# Adjusting the strain along [001] under uniaxial stress to set the volume per atom of ReWO6 (P4/mmm)

To find the strain along [001] under uniaxial stress for which the volume per atom of ReWO6 (P4/mmm) equals 13.704 Å³ within 0.020 Å³, we run a series of PBEsol calculations in VASP. Runs can be carried out at 0, +1, +2 and +3 % but not in between or beyond these settings.

At 0 %, the starting point, the result is 13.580 Å³. So far the value is too low. Since stretching a crystal usually gives it more volume, the next run moves to the side that this points to, with +2 %, and gives 13.811 Å³. A straight line through the last two runs reaches the target at about +1.1 %. The nearest available setting is +1 %, which gives 13.694 Å³. With the result inside the tolerance around the target of 13.704 Å³, the search is complete.

All runs mentioned above appear in the table below, arranged in the order in which they were performed.

| strain (%) | volume per atom (Å³) |
|---|---|
| 0 | 13.580 |
| 2 | 13.811 |
| 1 | 13.694 |